This search covers 9 crystals of four elements. The goal is a maximum zone-centre phonon frequency without LO shift of 330.9 cm⁻¹ within 20.0 cm⁻¹, and candidates are calculated one after another using SevenNet-l3i5 in SevenNet. We already have the mean atomic mass for all candidates, as listed here.

| candidate | mean atomic mass (u) |
|---|---|
| CsPbIF2 (P4/mmm) | 101.0 |
| Zr4Ti4CdAg3 (I4mm) | 82.7 |
| Mg2ZrTiO6 (Amm2) | 28.4 |
| TiNbSiC (R3m) | 45.2 |
| CdFePtPb (P4mm) | 142.6 |
| Zn2Cd2Se3S (Pm) | 78.1 |
| TiTa2NbCo8 (P3m1) | 81.2 |
| Zr2TiWO8 (Pm) | 45.2 |
| Y2AlFe2Sb (Amm2) | 73.0 |

For crystals of four elements, previous results indicate that the maximum zone-centre phonon frequency without LO shift mostly falls as the mean atomic mass rises: a higher mean atomic mass tends to mean a lower maximum zone-centre phonon frequency without LO shift. The choice of candidate follows this trend.

We start with Zr4Ti4CdAg3. It gives 212.7 cm⁻¹.

That is below the target, so the next candidate should have a lower mean atomic mass: Y2AlFe2Sb, whose mean atomic mass is 73.0 u. It gives 327.9 cm⁻¹.

That result is within the tolerance, so this crystal is the one sought.